The question is at which strain along [0001] under uniaxial stress the uniaxial stress of CdPbTeSe (R3m) comes to 0.37 GPa, within 0.07 GPa. It is settled by PBEsol calculations run in the unnamed code. Possible settings: -1.6, -0.8, +0.8 and +1.6 % only.

Run one is at -1.6 % and gives -0.69 GPa. More stretching needs more tensile stress. With the current value too low, that points to -0.8 %, which gives -0.35 GPa. A linear estimate from the last two runs points to about +0.89 %. The closest available setting, +0.8 %, gives 0.36 GPa. Close enough to 0.37 GPa, and the search stops here.